Among 9 crystals that contain molybdenum, I looked for one with a formation energy of −1.87 eV/atom to within 0.02 eV/atom. The calculations were done with rVV10 in the unnamed code, one candidate at a time.

For reference, these are the volumes per atom of the candidates, known from earlier calculations:

```
candidate	structure	volume per atom (Å³)
WMo3Te4Se4	P3m1	23.85
Mo4TeS7	Cm	19.58
TiMoTe4	P-6m2	27.48
Ta2Mo2Te7Se	Pm	26.51
CrMoO6	Pm	12.41
WMo3Te8	Pmm2	26.60
W3MoSe2S6	P3m1	19.25
NbWMo2Se8	P-6m2	21.72
ReMo3Te4S4	P3m1	21.98
```

What helps here is that, for crystals that contain molybdenum, earlier results show a larger volume per atom mostly going with a higher formation energy. I picked candidates on that basis.

The first candidate was Mo4TeS7, with a formation energy of −0.85 eV/atom. Since the result is above the target, I moved to a smaller volume per atom and took CrMoO6 (12.41 Å³), which gave −1.88 eV/atom. That matches the target of −1.87 eV/atom within the tolerance, so this is the crystal I was looking for. It took two runs to find it.